# Target uniaxial stress for Cd5Te2SeS2 (I-4m2): search over strain along [001] under uniaxial stress

Calculations with AM05 in SIESTA are used to determine the strain along [001] under uniaxial stress at which the uniaxial stress of Cd5Te2SeS2 (I-4m2) equals -0.267 GPa, within 0.060 GPa. Calculations are available only at the following settings: -2.4, -1.2, +1.2 and +2.4 %.

Starting at +2.4 %, the calculation returns 0.610 GPa. It is known that more stretching needs more tensile stress. As the value was too high, the search moved to +1.2 %, and the result was 0.295 GPa. Linear estimation from the last two runs places the target near -0.9 %. The closest available setting, -1.2 %, gives -0.289 GPa. The deviation from the target is within the tolerance. The search therefore ends.